The task is to identify which of 11 crystals of space group Pm has a formation energy of −0.54 eV/atom, within 0.09 eV/atom. The formation energy is calculated for one candidate at a time with PBEsol in VASP 6.6.1. The following table summarises the mean nearest-neighbour distance of the candidates, taken from earlier calculations.

| candidate | mean nearest-neighbour distance (Å) |
|---|---|
| Ba4Ge2TeSe4S3 | 2.5407 |
| Li4Cd2SiGeO8 | 1.8261 |
| Co6Ni2SiGe3 | 2.3295 |
| HfV3O8 | 1.8100 |
| Cd3Pt3Sn2 | 2.7110 |
| LiNbAlBiO6 | 1.9276 |
| Al2Ga2SbAsP2 | 2.4114 |
| Ga5InSb3P3 | 2.4435 |
| MgZn3S4 | 2.3325 |
| Ga8Sb2As3P3 | 2.4172 |
| Zn4CdHgS6 | 2.3543 |

The selection relies on a trend seen in earlier results for crystals of space group Pm: those with a larger mean nearest-neighbour distance mostly have a higher formation energy.

A first calculation, for Ga5InSb3P3, gives −0.19 eV/atom. Since the result exceeds the target, the next candidate should have a smaller mean nearest-neighbour distance. This is Co6Ni2SiGe3 (2.3295 Å), which gives −0.32 eV/atom. The result lies above the target, so LiNbAlBiO6 is taken next because of its smaller mean nearest-neighbour distance of 1.9276 Å. It gives −2.40 eV/atom. After three runs, no untried candidate lies within the expected range of mean nearest-neighbour distance, which runs from 1.9276 Å to 2.3295 Å. The nearest value recorded was −0.32 eV/atom, for Co6Ni2SiGe3. The search therefore ends here without a result.